This search covers 12 crystals of two elements. The target shear modulus is 46 GPa, within 3 GPa. Candidates are calculated one after the other with PBEsol in VASP 6.6.1. Known values of mean nearest-neighbour distance from earlier calculations are given in the table for each candidate.

| candidate | mean nearest-neighbour distance (Å) |
|---|---|
| CaB6 (Pm-3m) | 1.860 |
| BeSe (zinc blende) | 2.223 |
| PdPt (P4/mmm) | 2.750 |
| HfPt2 (I4/mmm) | 2.770 |
| CaYb (Pmmn) | 3.772 |
| SrBr2 (fluorite) | 3.166 |
| WB4 (Immm) | 1.873 |
| CaCl2 (Pnnm) | 2.719 |
| Li3As (Fm-3m) | 2.632 |
| Al5Cu (I4/mcm) | 2.573 |
| NbMo (P2_1/m) | 2.728 |
| Si3Sn (R-3m) | 2.437 |

For crystals of two elements, earlier results link mean nearest-neighbour distance and shear modulus. A larger mean nearest-neighbour distance mostly comes with a lower shear modulus. The choice below follows this.

BeSe is calculated first. The shear modulus is 54 GPa. Above the target. Next candidate: Si3Sn, with a larger mean nearest-neighbour distance of 2.437 Å. Result: 44 GPa. This crystal meets the target. The search is complete.